Using VASP and PBEsol, the density of 14 crystals of space group Pm that contain nitrogen is calculated one candidate at a time until a value of 7.774 g/cm³ within 0.300 g/cm³ is found. For every candidate, the mean atomic mass is available in advance, as listed here.

| candidate | mean atomic mass (u) |
|---|---|
| Ga2InBN4 | 40 |
| AlGa3As2N2 | 52 |
| Hf3Ge3N8 | 62 |
| V3Al3N8 | 25 |
| TaNbCN | 75 |
| Sc3Al3B2N8 | 22 |
| Ga6As4PN | 64 |
| TaNbN2 | 75 |
| ScAlGaInN4 | 39 |
| ZrHf3Nb2C3N3 | 74 |
| ZrNb3C2N2 | 53 |
| ZnIn6SiN8 | 56 |
| AlIn3As2N2 | 69 |
| TaNb3C2N2 | 64 |

The choice is guided by earlier results for crystals of space group Pm that contain nitrogen, in which a higher mean atomic mass mostly came with a higher density. The search starts with Ga2InBN4, which gives 6.162 g/cm³. With the result too low, ZrNb3C2N2 is calculated next, as its mean atomic mass of 53 u is higher. The value obtained is 7.728 g/cm³. This is the crystal that was looked for. The search is concluded after two runs.